Searching crystals of space group P-43m for one with a wanted volume per atom

Here is how I searched the 13 crystals of space group P-43m for one with a volume per atom of 40.8 Å³, to within 0.9 Å³. Each volume per atom was calculated separately with PBE in VASP. The table below lists the mean atomic mass of each candidate, which was already known.

```
candidate  mean atomic mass (u)
NbC4                      28.19
GaSb4                    111.35
Al4Ga3                    45.30
Al4AsN3                   28.11
Mg4BrO3                   28.14
Zr4Si3                    64.16
ScH5                       8.33
TiGe4                     67.68
Bi4Te                    192.70
Mg3ZnS4                   33.32
Zr3SN4                    45.22
H4BrN                     16.32
CaGe4N                    57.43
```

In earlier results for crystals of space group P-43m, the ones with a higher mean atomic mass mostly have a larger volume per atom too, so I picked candidates with that in mind.

The search began with H4BrN, at 11.2 Å³. Being too low, the result pointed to a crystal with a higher mean atomic mass. That was Bi4Te, at 192.70 u, with a result of 40.5 Å³. That makes this crystal the one being looked for, and the search stops here.